The task: find, among 13 crystals of four elements, a crystal whose mean nearest-neighbour distance is 2.099 Å within 0.020 Å. We run PBE in CP2K 2026.2, one candidate at a time. Listed below is the known mean atomic mass for each of the candidates.

| candidate | structure | mean atomic mass (u) |
|---|---|---|
| Ga2InBP4 | P3m1 | 49 |
| Si7GeSnC7 | P3m1 | 30 |
| ZnCd2SeS2 | Imm2 | 72 |
| Cs2AuPtO6 | Fm-3m | 75 |
| In2BSb2P | Imm2 | 86 |
| HfTiTaN3 | P3m1 | 75 |
| Zr2HfSnS8 | C2/m | 61 |
| Co3PdSi3Ge | Pm | 55 |
| ZnCd2SeS2 | P3m1 | 72 |
| SnGeSiC | Cm | 58 |
| Ba2CaOsO6 | Fm-3m | 60 |
| TiTaW2Si4 | Pmm2 | 89 |
| BaCa2Ti3O9 | Cmmm | 34 |

Among crystals of four elements, a higher mean atomic mass has mostly gone with a larger mean nearest-neighbour distance in earlier results. That guides which candidate we try.

1. Starting with ZnCd2SeS2 (P3m1), we get 2.522 Å.
2. Too high. We move to a lower mean atomic mass and take BaCa2Ti3O9, with 34 u, which gives 2.112 Å.

This is the crystal we were after, found after two runs.